## Finding the strain along [010] under uniaxial stress that gives B5P4N (Cm) a chosen mean nearest-neighbour distance

The question is which strain along [010] under uniaxial stress brings the mean nearest-neighbour distance of B5P4N (Cm) to 1.796 Å, within 0.001 Å. Runs with PBEsol in VASP 6.6.1 are used to find it. The search is restricted to -3, -2, -1 and 0 %, since runs are possible at these settings alone.

At 0 %, the result is 1.809 Å. It is known that stretching a crystal usually moves its atoms apart. With the current value too high, this fixes the side on which the next setting lies. The run at −2 % gave 1.801 Å. The last two runs suggest, by a linear estimate, a setting of about −3.2 %. The closest available one is −3 %. It gives 1.796 Å. This result lies within the tolerance, so the search ends here.